The question was at which pressure the lattice parameter a of HfTa3Si4 (Pmm2) would come to 3.238 Å, with a tolerance of 0.005 Å. Calculations with PBE in GPAW were used to answer it. Only the settings 0, 5, 7.5 and 10 GPa were accessible to the calculations.

A first run was made at 0 GPa. It gave 3.346 Å. The result was too high, and it is known that pressure usually shortens the lattice parameters. The search therefore moved to 5 GPa, which gave 3.268 Å.

The last two runs, joined by a straight line, pointed to about 6.9 GPa. The next run was therefore made at 7.5 GPa, the nearest available setting, and gave 3.252 Å. A straight line through the last two runs reached the target at about 9.7 GPa. The nearest available setting was 10 GPa, which gave 3.240 Å. With this result inside the tolerance, the search was complete after four runs.